Search among 14 single layers for one with a work function of 5.825 eV, with a tolerance of 0.070 eV. The work function of each candidate is calculated in turn, with PBEsol in GPAW 26.7.0. Earlier calculations already give the mean nearest-neighbour distance of every candidate, listed below.

| candidate | mean nearest-neighbour distance (Å) |
|---|---|
| P2TeC2 | 1.98 |
| HfMoS4 | 2.44 |
| V2SiO2 | 1.90 |
| MnFeTe2 | 2.55 |
| CrS2 | 2.32 |
| NbTeS | 2.56 |
| VWTe4 | 2.67 |
| WSnSe4 | 2.56 |
| RuO2 | 1.98 |
| Nb2SnSe6 | 2.62 |
| Ta2SeS3 | 2.48 |
| MgB12 | 1.73 |
| HfSn2Te4SeS | 2.73 |
| LaI2 | 3.32 |

Earlier results for single layers show that those with a larger mean nearest-neighbour distance mostly have a smaller work function. This guides the choice among the candidates.

1. A first calculation on HfSn2Te4SeS returns 5.236 eV.
2. Too low. Next is HfMoS4, which has a smaller mean nearest-neighbour distance (2.44 Å), giving 6.192 eV.
3. The two most recent results, joined by a straight line, point to a mean nearest-neighbour distance of roughly 2.55 Å. MnFeTe2, with 2.55 Å, is the nearest remaining candidate, and its calculation gave 4.386 eV.
4. The linear estimate from the last two results is a mean nearest-neighbour distance of about 2.46 Å. Of the crystals left, Ta2SeS3, at 2.48 Å, is nearest, and it gives 5.818 eV.

Found it. This crystal meets the tolerance after four runs.